The aim is to identify the biaxial strain in the (001) plane for which Al2GeSe (I-42d) exhibits a mean nearest-neighbour distance of 2.4668 Å within 0.0010 Å. The calculations employ r2SCAN as implemented in the unnamed code. The available runs are restricted to settings of 0, +1, +2 and +3 %.

The first run, at 0 %, gives 2.4590 Å. The current value is too low. As stretching a crystal usually moves its atoms apart, the appropriate next setting is +1 %, for which the calculation returned 2.4670 Å. With this result inside the tolerance, the search is complete after two runs in total. An interpolation between the calculated points places exactly 2.4668 Å at about +0.98 %.